Pressure as a handle on the minimum optical phonon frequency of GeSn2C (P-4m2)

The goal is to find the pressure at which the minimum optical phonon frequency for GeSn2C (P-4m2) comes to 65.3 cm⁻¹, within 0.5 cm⁻¹. I ran PBEsol calculations in the unnamed code at several settings. For reference, the setup only allows runs at 0, 2, 4 and 6 GPa.

First run: 0 GPa, giving 68.1 cm⁻¹. That first value was too high, and because it came from the setting at the edge of the range, there's just one direction left to try. 4 GPa came next and gave 61.9 cm⁻¹.

A straight-line fit to the last two runs points to about 1.8 GPa. The nearest setting is 2 GPa, with a result of 65.1 cm⁻¹. That sits within the tolerance of the target, so no further runs are needed. Total: three runs.